Finding a crystal with a chosen density among crystals that contain copper

Among 13 crystals that contain copper, one with a density of 4.4 g/cm³ (tolerance 0.3 g/cm³) is sought. Candidates are calculated one after the other with HSE06 in the unnamed code. The following table lists the candidates together with their known mean atomic mass.

```
candidate            mean atomic mass (u)
Ta2NbCo2Cu (I4/mmm)                106.04
Cu5Pt3 (R-3m)                      112.87
HfCu2Se3 (C2/m)                     90.42
BaCu2O2 (I4_1/amd)                  59.28
SrCuPdGe2 (I-4m2)                   80.57
ZnCu2GeTe2Se2 (P1)                  84.78
In2Cu2TeSeS2 (P1)                   78.43
Cu2Ag (P4/nmm)                      78.32
Zr3Al3NiCu2 (P-62m)                 60.04
CaCuAuSn2 (P2/m)                   107.60
CdCu2SnSe4 (I-42m)                  84.26
Sc3CuO (Pm-3m)                      42.88
Cu2HgSiTe4 (I-42m)                 108.27
```

In earlier results for crystals that contain copper, crystals with a higher mean atomic mass were mostly found to have a higher density. This is taken into account when selecting the next candidate.

For CaCuAuSn2, the first crystal calculated, the result is 7.7 g/cm³.

Since the value is too high, the next candidate is CdCu2SnSe4, with a lower mean atomic mass of 84.26 u. Its result is 5.6 g/cm³.

Following a straight line through the last two results, the target should lie near a mean atomic mass of 70.92 u. The closest remaining candidate, Cu2Ag at 78.32 u, gives 8.9 g/cm³.

The step to Cu2Ag increased the distance to the target. Clearly the mean atomic mass does not account for everything, so we continue. To bring the value down, we go to a lower mean atomic mass. The candidate Sc3CuO, at 42.88 u, gives 4.4 g/cm³.

The search is complete after four runs, with this crystal as the result.